Finding the biaxial strain in the (100) plane that gives SiO2 (C222_1) the wanted minimum direct gap

I want to know at which biaxial strain in the (100) plane the minimum direct gap of SiO2 (C222_1) comes to 7.68 eV, within 0.01 eV. To find out, I run HSE06 calculations in VASP 6.6.1. All structures come from an earlier relaxation with r2SCAN. The settings at which I am able to carry out runs are -4.5, -3, -1.5 and 0 %.

At 0 % the calculation gives 7.51 eV.

Since I began at an extreme setting and the value was too low, every remaining candidate lies on one side of it. I therefore move to -3 % and obtain 7.65 eV.

I am moving the right way but have not arrived yet. The next run, at -4.5 %, gives 7.68 eV.

This result lies within the tolerance of the target value, so no further run is needed.